Calculations with PBE in Quantum ESPRESSO show at which pressure the minimum optical phonon frequency of HfSiC2 (R3m) comes to 121.34 cm⁻¹, within 0.80 cm⁻¹. Only the settings 0, 3, 6 and 9 GPa are available for runs.

The search begins at 0 GPa, with a result of 130.33 cm⁻¹.

The search started from an extreme setting. That run gave a value that was too high. All remaining settings therefore lie on one side. The next choice was 3 GPa, which gave 126.63 cm⁻¹.

A straight line through the last two runs reaches the target at about 7.3 GPa. The nearest available setting is 6 GPa. It gives 123.16 cm⁻¹.

The value moved the right way but has not reached the target. We continue to 9 GPa. It yields 119.26 cm⁻¹.

Two neighbouring settings, 6 GPa and 9 GPa, bracket the target of 121.34 cm⁻¹. Their results both fall outside the tolerance. No other settings lie between them. The best is 6 GPa, with 123.16 cm⁻¹. Interpolating in a straight line gives about 7.4 GPa.

The runs are collected below in the order in which they were done.

| pressure (GPa) | min. optical phonon at Γ (cm⁻¹) |
|---|---|
| 0 | 130.33 |
| 3 | 126.63 |
| 6 | 123.16 |
| 9 | 119.26 |